Which strain along [110] under uniaxial stress gives In2Au (antifluorite) a density of 10.12 g/cm³, within 0.01 g/cm³? This is found by calculation, with PBEsol in the unnamed code. The choice is restricted to -2, -1, 0, +1 and +2 %.

Starting at 0 %, the value comes out at 10.16 g/cm³.

The value so far is too high. Since stretching a crystal usually lowers its density, the next setting is +2 %, on the side this points to. It gives 10.08 g/cm³.

A straight line through the two latest points meets the target at roughly +1.0 %. Next is +1 %, the nearest available, giving 10.12 g/cm³.

That is within the tolerance, so the search ends here.